A search was undertaken among 12 crystals of three elements for a volume per atom of 23.2 Å³, within 0.7 Å³. Candidates are treated individually, with LDA in SIESTA.

The table below gives the known mean atomic mass for every candidate.

```
candidate  structure  mean atomic mass (u)
InBBi2           R3m                135.90
WSnSe4        Pmn2_1                103.07
NaYS2           R-3m                 44.00
TaBO4       I4_1/amd                 42.63
Si3GeO8         Pmmm                 23.74
Sb2Te2Se         R3m                115.54
W3MoS8           R3m                 75.33
ZrInNi2      Heusler                 80.86
VMoS4           Pmmn                 45.86
V3W2C5         I-4m2                 58.06
NaYO2       P6_3/mmc                 35.97
NaLiSe        P4/nmm                 36.30
```

Earlier results for crystals of three elements show that those with a higher mean atomic mass mostly have a larger volume per atom, and this guides the choice of candidates. The search started from VMoS4, for which the calculated volume per atom is 16.3 Å³. The last result is too low, so a crystal with a higher mean atomic mass was taken next: ZrInNi2, with a mean atomic mass of 80.86 u. It gave 14.7 Å³. The result for ZrInNi2 moved away from the target, contrary to the rule of thumb, which indicates that mean atomic mass is not the only factor. The search continues. Because the result is too low, a candidate with a higher mean atomic mass followed, namely InBBi2 with 135.90 u. The calculated value is 26.3 Å³. From a linear estimate through the last two points, a mean atomic mass of about 121.19 u is expected to meet the target. Sb2Te2Se, with 115.54 u, lies closest, and it gave 29.6 Å³. For Sb2Te2Se, the rule of thumb did not hold: the result moved away from the target. Evidently more than the mean atomic mass is involved, and the search proceeds. Since the value exceeds the target, the next candidate was chosen with a lower mean atomic mass. This is WSnSe4, at 103.07 u, and the result was 23.4 Å³. This crystal is therefore the one sought, and the search is concluded after five runs.